## Tuning the transverse strain of MoN (NiAs type) by strain along [1-100] under uniaxial stress

For MoN (NiAs type), we seek the strain along [1-100] under uniaxial stress giving a transverse strain of -0.40 %, with a tolerance of 0.05 %, from MACE-MPA-0 calculations carried out in MACE. Calculations are available only at -2, -1, +1 and +2 %.

At -1 %, the first calculation yields 0.27 %. The value so far is too high. Since a crystal that is stretched in one direction usually shrinks across it, the next run used +2 %, which gave -0.52 %. The runs at -1 % and +2 % enclose the target. We therefore choose +1 %, between them, which gives -0.26 %. Between +1 % and +2 %, two adjacent settings, the result passes through -0.40 % without either run falling within the tolerance. The search thus ends without a match. The nearest result, -0.52 %, belongs to +2 %, and interpolation places the target at about +1.5 %.

In order of execution, the runs are as follows.

```
strain (%)  transverse strain (%)
-1                           0.27
2                           -0.52
1                           -0.26
```